Among 11 crystals that contain sodium, one is to be found whose bulk modulus equals 141.31 GPa within a tolerance of 4.00 GPa. The candidates are calculated one after another, with MACE-MPA-0 in MACE.

The following values of the volume per atom are available from earlier calculations.

| candidate | volume per atom (Å³) |
|---|---|
| CsRbNa4B2O6 (Pmm2) | 14.730 |
| CsKNa2Au4 (Pmmm) | 29.145 |
| NaMn2InTe4 (I-42m) | 35.703 |
| NaBi2 (cubic Laves) | 34.115 |
| Na12I2BrClO4 (I4/mmm) | 20.881 |
| Na2Al3AgO6 (C2/m) | 10.307 |
| BaNaTiBiO6 (F-43m) | 13.878 |
| NaHfCu3Se4 (P-43m) | 24.227 |
| Na3InO2 (Pmmm) | 17.807 |
| NaSrGa6 (P4/mmm) | 21.567 |
| NaLiMn2O4 (P2/m) | 10.694 |

For crystals that contain sodium, earlier results indicate that the bulk modulus is mostly lower where the volume per atom is larger. This trend is used in choosing the next candidate.

1. The first candidate chosen is NaHfCu3Se4. Its bulk modulus is calculated as 41.92 GPa.
2. As the result is too low, Na2Al3AgO6 is taken next, its volume per atom of 10.307 Å³ being smaller. The calculation gives 139.70 GPa.

This result is within the tolerance of the target, so the search among the crystals is complete.